Goal: a band gap of 2.874 eV, within 0.200 eV, among 13 crystals that contain hafnium. Candidates are calculated singly with r2SCAN in the unnamed code.

The mean nearest-neighbour distance of every candidate is already known from earlier calculations. The table lists these values.

\begin{tabular}{lrr}
\hline
candidate & structure & mean nearest-neighbour distance (Å) \\
\hline
SrCaHf2O6 & Fm-3m & 2.220 \\
HfTiPb2N4 & Cm & 2.041 \\
HfCu2GeO4 & P-3m1 & 1.900 \\
HfSi2GeO8 & P2\_1 & 1.671 \\
ZrHf2TiO8 & R3m & 2.131 \\
ZrHf2SnPb4O12 & Amm2 & 2.132 \\
MgHfAl2O6 & P4/mmm & 1.948 \\
Hf2CO & P-3m1 & 2.271 \\
HfTiSiGeO8 & Pm & 1.878 \\
HfAl2 & P6/mmm & 2.698 \\
Hf3Al2WC2 & P3m1 & 2.381 \\
Hf3Ge2 & P4/mbm & 2.701 \\
Ba2HfTiSe6 & Fm-3m & 2.757 \\
\hline
\end{tabular}

Earlier results hold a useful trend for crystals that contain hafnium. Their band gaps mostly fall as their mean nearest-neighbour distances rise, so a larger mean nearest-neighbour distance points to a smaller band gap, and this guides the choice.

We start with Hf2CO and obtain 0.000 eV.

Below the target: the next choice is HfSi2GeO8, with a smaller mean nearest-neighbour distance of 1.671 Å, giving 5.414 eV.

Linear estimate for the mean nearest-neighbour distance: about 1.952 Å. The nearest remaining candidate, MgHfAl2O6 at 1.948 Å, gives 2.882 eV.

Its value matches the target of 2.874 eV within the tolerance, so this is the crystal we were looking for.